Among 13 crystals of space group I-4m2, a crystal with an estimated Vickers hardness of 3.38 GPa (tolerance 0.20 GPa) is sought. Each candidate is calculated separately with PBEsol in VASP 6.6.1.

Table: volume per atom of each candidate, taken from earlier calculations.

```
candidate   volume per atom (Å³)
AlIn2Sb2As                30.635
Si3Ge5Sn2                 23.900
In2BSb2P                  25.479
Ge5Sn                     24.699
Al2InP2N                  17.631
Al2GaSb3                  29.105
AlIn2AsP2                 24.442
GaIn2Sb3                  32.581
AlGa4P5                   20.160
Al3PN2                    13.169
Si2Ge3Sn                  23.448
AlGa2As3                  22.794
AlGa2P2N                  16.955
```

For crystals of space group I-4m2, earlier results indicate that volume per atom and estimated Vickers hardness mostly move in opposite directions: a larger volume per atom goes with a lower estimated Vickers hardness. This relation is used to select candidates.

Run 1, Ge5Sn: 5.84 GPa.

Above target. Selecting a larger volume per atom: AlIn2Sb2As, volume per atom 30.635 Å³, result 3.75 GPa.

The two most recent results, on a straight line, reach the target at a volume per atom of approximately 31.686 Å³. Calculated next: GaIn2Sb3 (32.581 Å³), with 3.40 GPa.

The search is complete: the crystal sought has been identified after three runs.